Calculations with SevenNet, using SevenNet-0, are employed to determine the share of S replaced by Se at which the lattice parameter c of NaYS2 (R-3m) equals 20.387 Å to within 0.050 Å. Calculations are, however, available only at 0, 33.3, 50, 83.3 and 100 %, so the answer must be drawn from these settings alone.

The calculation at 100 % returns 21.032 Å. At the extreme setting tried first, the value came out too high. This leaves only the settings on one side of it, and of these 83.3 % is the next to be tried, yielding 20.879 Å. Drawing a straight line through the two most recent results, one expects the target at roughly 30 %. At 33.3 %, the nearest available setting, the value is 20.395 Å. This falls within the tolerance, and the search concludes after three runs.

A complete record of the runs, in the order made, is given in the table below.

| share replaced (%) | c (Å) |
|---|---|
| 100 | 21.032 |
| 83.3 | 20.879 |
| 33.3 | 20.395 |